Among 12 crystals that contain potassium, one with an effective electron mass of 0.399 mₑ within 0.060 mₑ is sought. rSCAN calculations in VASP treat one candidate at a time. The table lists the minimum direct gap of every candidate, taken from earlier calculations.

```json
[
  {"candidate": "KLaO2 (R-3m)", "minimum direct gap (eV)": 4.2},
  {"candidate": "KAlGeO4 (P31c)", "minimum direct gap (eV)": 4.4},
  {"candidate": "K3Sb (P6_3/mmc)", "minimum direct gap (eV)": 0.7},
  {"candidate": "KSr2AsI2 (P-6m2)", "minimum direct gap (eV)": 1.4},
  {"candidate": "KClO3 (P2_1/m)", "minimum direct gap (eV)": 6.0},
  {"candidate": "K2PdC2 (P-3m1)", "minimum direct gap (eV)": 1.6},
  {"candidate": "KLaS2 (R-3m)", "minimum direct gap (eV)": 3.2},
  {"candidate": "K2MgC2O6 (R-3m)", "minimum direct gap (eV)": 4.8},
  {"candidate": "KAlSnO4 (P31c)", "minimum direct gap (eV)": 3.3},
  {"candidate": "KAlSiO4 (P31c)", "minimum direct gap (eV)": 5.2},
  {"candidate": "KTcO4 (I4_1/a)", "minimum direct gap (eV)": 3.7},
  {"candidate": "KLaTe2 (R-3m)", "minimum direct gap (eV)": 2.5}
]
```

In earlier results for crystals that contain potassium, those whose minimum direct gap is larger mostly have a larger effective electron mass. The selection follows this rule, restricted to crystals that contain potassium.

1. First candidate: KLaO2, giving 0.819 mₑ.
2. The result exceeds the target. Next is KLaS2, whose minimum direct gap is smaller at 3.2 eV, and it gives 0.690 mₑ.
3. Linear estimate: a minimum direct gap of about 0.9 eV. The nearest remaining candidate, K3Sb (0.7 eV), gives 0.150 mₑ.
4. By linear estimate from the last two results, the target lies near a minimum direct gap of 1.9 eV. The closest remaining candidate, K2PdC2 at 1.6 eV, gives 0.387 mₑ.

The value lies within the tolerance, so this crystal is the answer to the search.